# Setting the volume per atom of Li2S (antifluorite) by pressure

Target: a volume per atom of 12.04 Å³, within 0.20 Å³, for Li2S (antifluorite). Setting varied: pressure. Method: PBEsol in VASP. Calculations are available only at 0, 5, 10, 15 and 20 GPa.

The search starts at 0 GPa, which gives 15.07 Å³. It is known that pressure lowers the volume per atom. The value so far is too high, so the search continues with 10 GPa, which yields 12.72 Å³. The linear estimate from the last two runs is about 12.9 GPa. The closest setting available is 15 GPa, which gives 12.01 Å³. This is within the tolerance, so the search ends.